Which pressure gives Zr3HfO8 (R-3m) a lattice parameter c of 35.153 Å, within 0.020 Å, is the question here, and calculations with MACE-MPA-0+D3(BJ) in MACE 0.3.16 settle it. Runs are available at 0, 2.5, 5 and 7.5 GPa and at no other settings.

We begin at 0 GPa and obtain 35.383 Å. The search now has a value that is too high. Because pressure usually shortens the lattice parameters, it turns to 5 GPa, and this run produces 35.153 Å. With this result inside the tolerance, the search concludes.